Using SevenNet-l3i5 in SevenNet, the estimated Vickers hardness of 10 crystals that contain antimony is calculated one candidate at a time until one lies within 0.08 GPa of 2.06 GPa. Earlier calculations give the formation energy for every candidate, as shown in the following table.

| candidate | formation energy (eV/atom) |
|---|---|
| AlIn5Sb2As4 (Pmm2) | -0.2232 |
| AlInSbP (P3m1) | -0.2437 |
| Ga3SbAs2 (P3m1) | -0.2566 |
| Al2SbP (P-4m2) | -0.3410 |
| In3SbAs2 (P3m1) | -0.1781 |
| Ga7SbAs2P4 (Cm) | -0.3413 |
| GaIn2Sb3 (P3m1) | -0.1114 |
| Al3SbAs2 (P3m1) | -0.3603 |
| Ga2In2SbP3 (Cm) | -0.2419 |
| AlGa3Sb3P (P3m1) | -0.1614 |

Since earlier results for crystals that contain antimony mostly pair a higher formation energy with a lower estimated Vickers hardness, the candidates are chosen accordingly.

Starting with Al2SbP, the result is 4.47 GPa.

This is too high, so a crystal with a higher formation energy is next: GaIn2Sb3, with a formation energy of -0.1114 eV/atom. It gives 2.07 GPa.

This crystal satisfies the tolerance and is the one looked for, and the search concludes after two runs.